### Setting the minimum direct gap of CdZnS2 (P3m1) by adjusting the biaxial strain in the (11-20) plane

Question: at which biaxial strain in the (11-20) plane does the minimum direct gap of CdZnS2 (P3m1) reach 0.79 eV, within 0.02 eV? Calculations with PBEsol+D3 in GPAW answer it. The geometries used here were relaxed with PBEsol beforehand. We can run at 0, +1.5, +3 and +4.5 % only.

At 0 %, the first run gives 1.27 eV.

Because the first run already sits at the end of the available range and its result is too high, the search continues on the one remaining side with +1.5 %, which yields 1.12 eV.

From the last two runs, a straight line points to about +4.8 %. Running at the nearest setting, +4.5 %, gives 0.80 eV.

This meets the target of 0.79 eV within tolerance, and no further runs are needed.